At which pressure does the lattice parameter c of NaZn2TlF6 (Pmm2) reach 4.11 Å, within 0.01 Å? Calculations with PBE in SIESTA 5.4.2 are used to find it. The available settings are 0, 2.5, 5 and 7.5 GPa, and runs at any other setting are not possible.

Run 1, at 0 GPa: 4.16 Å. The current value is too high. Since pressure usually shortens the lattice parameters, the next run uses 5 GPa, which gives 4.06 Å. A linear estimate from the last two runs puts the target near 2.5 GPa. The next run is at 2.5 GPa, the closest setting available, and gives 4.11 Å. That meets the target of 4.11 Å. Search complete.